# Selecting from crystals of four elements by formation energy

Target: a formation energy of -1.765 eV/atom ± 0.080 eV/atom, sought among 9 crystals of four elements. Each candidate is a separate MS2 calculation in VASP. The table below lists the mean nearest-neighbour distance of each candidate, taken from earlier calculations.

| candidate | structure | mean nearest-neighbour distance (Å) |
|---|---|---|
| Ga3SbAsP | Cm | 2.42 |
| Al3InP3N | Pmm2 | 2.24 |
| In3SbAsP | Cm | 2.62 |
| Cs2Y2S3O | Pm | 2.72 |
| HgPb5Te3S3 | P3m1 | 2.85 |
| Al3SbAsP | Cm | 2.44 |
| Sr2HfTiO6 | C2/m | 2.10 |
| YSc3AlN5 | Cm | 2.17 |
| Cd5HgTe3S3 | P3m1 | 2.64 |

Among crystals of four elements, a larger mean nearest-neighbour distance has mostly gone with a higher formation energy in earlier results. The search used this as a guide.

1. The search begins with Al3SbAsP, whose formation energy comes out at -0.492 eV/atom.
2. With the result too high, the next choice is YSc3AlN5, which has a smaller mean nearest-neighbour distance (2.17 Å). The calculation gives -1.752 eV/atom.

The search ends with this crystal, whose result is within the tolerance.